**Search over pressure for a chosen minimum direct gap of GaInP2 (Cm)**

I looked for the pressure that gives GaInP2 (Cm) a minimum direct gap of 1.925 eV, allowing 0.008 eV either way. The calculations use HSE06@PBE in GPAW. I used structures relaxed with PBEsol as input for these calculations. The available runs cover 0, 0.5, 1, 1.5 and 2 GPa and nothing in between.

I start at 0 GPa and get 1.885 eV. My first run used a setting at one end of the available range, and the value came out too low. That left only the settings on one side. I ran 0.5 GPa next, and it gave 1.929 eV. That is within the tolerance, so I ended the search here after two runs. By interpolation between runs, the value would be exactly 1.925 eV at about 0.455 GPa.